### Determination of the pressure that gives YNbO4 (I-4m2) a specified band gap

Calculations with mBJ in VASP are used to find the pressure at which the band gap of YNbO4 (I-4m2) comes to 2.678 eV, to within 0.007 eV. All calculations used structures that had previously been relaxed with PBEsol. Calculations are available only at 0, 4, 8 and 12 GPa.

A first calculation at 12 GPa yields 2.808 eV.
A value that is too high at the very edge of the range leaves only one direction open. Accordingly, 8 GPa is tried next, with a result of 2.767 eV.
A linear estimate from the last two runs places the target at about -0.7 GPa. The run is made at 0 GPa, the nearest available setting, and gives 2.674 eV.
The result meets the target of 2.678 eV within the tolerance, so the search stops after three runs.